Using PBE0 in VASP, we calculate the band gap of one candidate at a time, looking among 14 crystals of three elements for one that gives 4.760 eV within 0.200 eV. Before these calculations, the crystal structures had been relaxed with a different method, PBEsol.

The table below gives the mean atomic mass of each candidate, which we know beforehand.

```
candidate        mean atomic mass (u)
Ga4SbAs3 (P3m1)                    78
ZrHfO4 (P-4m2)                     56
ScInN2 (P3m1)                      47
ZnPbO2 (P4/nmm)                    76
CdHgS2 (P3m1)                      94
TiSi3O8 (P-43m)                    22
Al3BN4 (Pm)                        18
ScAlN2 (P-3m1)                     25
Ge3Sn3N8 (P-6)                     49
Mg4AsI5 (P-62m)                    81
Lu3GaO6 (R3)                       69
YCuO2 (R-3m)                       46
InAlSb2 (F-43m)                    96
LaScO3 (R-3c)                      46
```

A useful pattern from earlier results: among crystals of three elements, a higher mean atomic mass mostly comes with a smaller band gap. We will use this as a guide. The first candidate is ScAlN2, and its band gap comes out as 2.007 eV. The result is below the target. Following the rule of thumb, we move to a lower mean atomic mass and choose Al3BN4 (18 u), which gives 6.415 eV. A linear estimate from the last two results suggests a mean atomic mass of about 21 u. Among the crystals still left, TiSi3O8 is nearest, at 22 u. Its result is 4.903 eV. This crystal matches the target closely enough, and the search is complete.